## Finding the strain along [0001] under uniaxial stress at which TiSiC2 (P3m1) reaches a target band gap

Here the strain along [0001] under uniaxial stress is varied until the band gap of TiSiC2 (P3m1) comes to 1.138 eV, allowing 0.004 eV either way. Each run is a PBEsol calculation in Quantum ESPRESSO 7.5. All structures used here come from an earlier relaxation with PBE. Of all the settings one might want, only -3, -2, -1 and 0 % can actually be computed.

At 0 % the result is 1.073 eV. The first run used a setting at one end of the range, and its value came out too low. That leaves only the settings on one side, so the next run uses −2 %. It gives 1.150 eV. The results at −2 % and 0 % bracket the target. A run at −1 %, in between, gives 1.138 eV. This result is close enough to 1.138 eV, and the search ends after three runs.